Ti (hcp): finding the pressure that gives a chosen entropy at 298 K

We seek the pressure at which the entropy at 298 K of Ti (hcp) comes to 29.5 J/(K·mol of atoms), within 0.1 J/(K·mol of atoms). Each run is a calculation with PBEsol in VASP. Only the settings 0, 5, 10 and 15 GPa can be computed.

At 10 GPa, the calculation yields 30.0 J/(K·mol of atoms). This is too high. One run does not show which way to go, so a second run follows at 15 GPa. It gives 29.4 J/(K·mol of atoms).

This value is close enough to the target of 29.5 J/(K·mol of atoms). No further run is needed. An interpolation between the runs places the exact value of 29.5 J/(K·mol of atoms) near 14.17 GPa.